This entry records a search among 17 crystals that contain magnesium for one with a minimum optical phonon frequency of 143.5 cm⁻¹, within 7.0 cm⁻¹. Candidates are calculated one after another with PBE, using Quantum ESPRESSO 7.5. For reference, the table below lists the volume per atom of every candidate from previous calculations.

```
candidate           structure  volume per atom (Å³)
MgZn3O4                  Amm2                  12.8
Mg3Te2Se                 P3m1                  31.8
CaMg2As2                P-3m1                  23.7
MgSiO3                    R-3                   9.1
MgZn2O3                  Imm2                  12.3
Mg2CdAs2                P-3m1                  22.6
Mg4HfN4                 P-43m                  13.3
MgZnHgTe3                P3m1                  33.6
Mg2PBr                   P3m1                  23.4
RbMgScN2                P-4m2                  20.5
MgMnSeS                  Pmm2                  24.3
MgAgF3       cubic perovskite                  12.7
BaNa2MgP2O8               P-3                  12.6
Mg3ZnO4                  Cmmm                   9.8
Y2MgTe4                 P-6m2                  40.8
MgZnO2                   C2/m                   9.9
MgCdSe2                  P3m1                  28.4
```

For crystals that contain magnesium, previous results suggest that the minimum optical phonon frequency is mostly lower when the volume per atom is larger, and the candidates are chosen with this in mind.

1. Starting with CaMg2As2, the result is 107.2 cm⁻¹.
2. Too low, so RbMgScN2 is chosen next for its smaller volume per atom of 20.5 Å³. Its result is 41.8 cm⁻¹.
3. For RbMgScN2 the result moves away from the target, which shows that the volume per atom does not decide everything. As the result is too low, the search moves to a smaller volume per atom, choosing Mg3ZnO4 (9.8 Å³). This gives 144.2 cm⁻¹.

This is the crystal that matches 143.5 cm⁻¹, so the search finishes here.